The aim is to find the biaxial strain in the (001) plane at which the volume per atom of KNaNiF4 (I4mm) reaches 13.34 Å³, to within 0.05 Å³. The volume per atom is calculated with PBEsol in VASP 6.6.1. Calculations are available only at the following settings: -2.4, -1.2, 0, +1.2 and +2.4 %.

Starting at 0 %, the result is 13.83 Å³. Because stretching a crystal usually gives it more volume, a value that is too high points the search towards -1.2 %, where the result is 13.60 Å³. The last two runs, joined by a straight line, point to about -2.6 %. The nearest setting that can be used is -2.4 %, giving 13.37 Å³. That is close enough to 13.34 Å³, and no further runs are made. In total three runs were needed.